# Finding a target electron affinity among films with (110) faces

Using VASP 6.6.1 with r2SCAN, we calculate the electron affinity of 16 films with (110) faces one at a time, until one reaches 4.58 eV within 0.10 eV. We take the crystal structures as relaxed earlier with PBEsol. Before starting, it helps to recall the band gap of the candidates, known from earlier calculations:

\begin{tabular}{lrrr}
\hline
candidate & crystal structure & film & band gap (eV) \\
\hline
HfSiO4(110) & I4\_1/amd & 9.3 Å & 5.1 \\
SiGe(110) & zinc blende & 9.8 Å, H-capped & 1.3 \\
NaF(110) & rock salt & 16.4 Å & 5.8 \\
Sc3Al2N5(110) & C2/m & 11.6 Å & 0.9 \\
CdGeP2(110) & I-42d & 4.0 Å & 1.5 \\
KNaCl2(110) & – & 9 Å, Na at the surface & 4.9 \\
KHS(110) & P2\_1/m & 9.5 Å & 3.9 \\
MgCdS2(110) & P4/mmm & 15.9 Å & 0.8 \\
CdS(110) & zinc blende & 12.4 Å & 2.0 \\
InSb(110) & zinc blende & 13.8 Å & 0.9 \\
LiAsSe2(110) & C2/m & 10.8 Å & 0.7 \\
Li3Al3Cl2F10(110) & – & 9 Å, Cl at the surface & 6.1 \\
AlP(110) & zinc blende & 17.4 Å & 1.5 \\
Li3Al3Br2F10(110) & – & 9 Å, Br at the surface & 5.3 \\
LiZn2CuP2(110) & – & 8 Å, Cu at the surface & 1.0 \\
CdGeAs2(110) & I-42d & 8.4 Å & 0.7 \\
\hline
\end{tabular}

Earlier results for films with (110) faces show that those with a larger band gap mostly have a smaller electron affinity. We use this to guide the choice of candidates.

We begin with LiZn2CuP2(110), which gives 3.72 eV. This is too low, so we turn to a crystal with a smaller band gap: LiAsSe2(110), whose band gap is 0.7 eV. It gives 4.57 eV. Since this falls within the tolerance, this crystal is the answer, found after two runs.